For BaTiO3 (P6_3/mmc), the aim is a transverse strain of 0.416 %, within 0.040 %, and the strain along [0001] under uniaxial stress needed for it is sought through calculations with rigid-ion Morse in LAMMPS 22 Jul 2025. Runs could be performed at -2, -1, +1 and +2 % and at no other settings.

Starting at +1 %, the value obtained is −0.195 %. Here the value was too low, and a crystal that is stretched in one direction usually shrinks across it. The next setting chosen on that basis was −1 %, giving 0.208 %. The last two runs, joined by a straight line, point to about −2.0 %. The closest available setting, −2 %, gives 0.431 %. Since this is within the tolerance of the target value, the search was complete after three runs.